## Si3Ge (P3m1): the thickness of a hydrogen-capped film with (11-20) faces that gives a wanted electron affinity

Using the unnamed code and PBE, we sought the thickness of a hydrogen-capped film with (11-20) faces at which the electron affinity of Si3Ge (P3m1) comes to 3.16 eV, with a tolerance of 0.04 eV. Runs are available only at 3.9, 7.8, 11.7 and 15.6 Å.

At 3.9 Å, the starting value is 2.72 eV.

Since the first run was already at an end of the range and came out too low, all remaining settings lie on one side. 7.8 Å is next and gives 3.16 eV.

The target, 3.16 eV, is met within tolerance, and the search ends.